### Screening crystals that contain yttrium by maximum zone-centre phonon frequency without LO shift

The search is for a crystal among 9 crystals that contain yttrium whose maximum zone-centre phonon frequency without LO shift is 241 cm⁻¹, within 20 cm⁻¹. Candidates are calculated one at a time with PET-MAD-S 1.6 in UPET 0.3.1.

The bulk modulus of every candidate is known from previous calculations and is collected in the following table.

| candidate | bulk modulus (GPa) |
|---|---|
| YMg2 (P6/mmm) | 34 |
| YScAl2N4 (R-3m) | 202 |
| Y4PSe3 (Pm-3m) | 74 |
| YScGa2N4 (R-3m) | 203 |
| Y2Al3As2 (C2/m) | 76 |
| YSc2N3 (P-3m1) | 172 |
| Y3MgN (Pm-3m) | 74 |
| CsYCdN2 (P-4m2) | 41 |
| Ca2Y2Bi2C (P-6m2) | 48 |

Previous results for crystals that contain yttrium show bulk modulus and maximum zone-centre phonon frequency without LO shift rising mostly together, those with a higher bulk modulus having a higher maximum zone-centre phonon frequency without LO shift. This guides the selection.

The search starts with CsYCdN2, which gives 409 cm⁻¹. Too high a result calls for a lower bulk modulus. The choice falls on YMg2, whose bulk modulus is 34 GPa, and it gives 246 cm⁻¹. With this result the search is complete after two runs, and this crystal is the one sought.